Aim of this series: the pressure giving CsLiAu2Cl6 (I-4m2) a lattice parameter c of 10.50 Å within 0.03 Å, found from runs with SevenNet-0 in SevenNet. The runs were limited to 0, 1.5, 3 and 4.5 GPa. No other settings were possible.

The first run, at 0 GPa, gave 10.99 Å. Result too high. Because pressure usually shortens the lattice parameters, the search moved to 1.5 GPa, which returned 10.69 Å. The last two results, joined by a straight line, put the target near 2.4 GPa. The next run was at 3 GPa, the closest available, and gave 10.49 Å. The search ended here, since the result was inside the tolerance. Total: three runs.